Finding a target electron affinity among films with (010) faces

Using PBE in Quantum ESPRESSO, we calculate the electron affinity of 10 films with (010) faces one by one until one reaches 3.67 eV, within 0.06 eV.

Previous calculations provide the band gap of each candidate. They are listed in the table below.

| candidate | crystal structure | film | band gap (eV) |
|---|---|---|---|
| Zn2CdSe2S(010) | Cm | 4.1 Å | 2.27 |
| CuSbSe2(010) | Pnma | 4.0 Å | 0.59 |
| Si4GeC3(010) | Cm | 8.1 Å | 0.55 |
| Li2TaNbO6(010) | Amm2 | 10.0 Å | 3.00 |
| YNbO4(010) | C2/c | 5.5 Å | 4.05 |
| GaIn4Sb5(010) | Cm | 7.0 Å | 0.30 |
| LiLa2RuO6(010) | P2_1/c | 11.6 Å | 0.48 |
| LaLuO3(010) | P2_1/m | 5.6 Å | 2.46 |
| Al2GaAsP2(010) | Imm2 | 3.9 Å | 1.88 |
| Pb3TeSe2(010) | C2/m | 13.4 Å | 0.73 |

To choose among the candidates, we use what earlier results for films with (010) faces show: a larger band gap mostly comes with a smaller electron affinity. For LiLa2RuO6(010), the first candidate, the calculated electron affinity is 4.54 eV. Because this is too high, we try Al2GaAsP2(010), which has a larger band gap (1.88 eV), and obtain 3.70 eV. That is within the tolerance of the target, and this crystal is the one we wanted.